This study addressed the biaxial strain in the (0001) plane required for a Fermi velocity of 4.37 ×10⁵ m/s in PtRh (R-3m), within 0.01 ×10⁵ m/s. The Fermi velocity was calculated with LDA using ABINIT. The geometries were taken from an earlier relaxation with PBEsol. Only the settings -1.6, -0.8, 0, +0.8 and +1.6 % were available for the calculations.

The search began at 0 %, which gave 4.33 ×10⁵ m/s.

The first value was too low. To find the direction of change, a run at +0.8 % was added, yielding 4.32 ×10⁵ m/s.

Since the last change led away from the target, we reversed the direction to −0.8 % and obtained 4.36 ×10⁵ m/s.

The search concluded at −0.8 %, where the result of 4.36 ×10⁵ m/s met the target, after three runs.